We looked for the pressure that brings the lattice parameter b of BaSn2PbO6 (Pmm2) to 8.1745 Å (tolerance 0.0100 Å), calculating with PBE+D3(BJ) in SIESTA. We can carry out calculations at 0, 4, 8 and 16 GPa, and at no other settings.

We started at 0 GPa, which gives 8.3168 Å. The current value is too high. As pressure usually shortens the lattice parameters, 4 GPa is the sensible next step, and it gives 8.2392 Å. From the last two runs, a linear estimate gives roughly 7.3 GPa. The run at 8 GPa, the closest available, yields 8.1689 Å. That falls within the tolerance, which ends the search after three runs.